Calculations with GPAW 26.7.0 with local orbitals at the PBE level are applied to 11 sheets that contain tellurium, one at a time, to find a crystal whose electron affinity is 3.841 eV within 0.040 eV. The table below lists the band gap of each candidate, taken from earlier calculations.

| candidate | band gap (eV) |
|---|---|
| WMoTe2Se2 | 1.2 |
| Mo3Te2Se4 | 1.3 |
| Sb4Te2Se3S | 0.5 |
| Sb2Te3 | 0.8 |
| Bi4Te2Se3S | 0.8 |
| MoTeSe | 1.1 |
| Ga6TeSe3S2 | 2.0 |
| WTeSe | 1.2 |
| MoTe2 | 1.0 |
| Mo3Te4Se2 | 1.2 |
| GeTe | 0.9 |

For sheets that contain tellurium, earlier results show that the band gap and the electron affinity mostly move in opposite directions, with a larger band gap usually coinciding with a smaller electron affinity, and the search made use of this. Sb4Te2Se3S is taken as the first candidate and yields 4.468 eV. As the result exceeds the target, the search turns to a crystal with a larger band gap, namely MoTeSe (1.1 eV), and obtains 3.850 eV. This value matches the target of 3.841 eV within the tolerance, so this crystal is the one sought.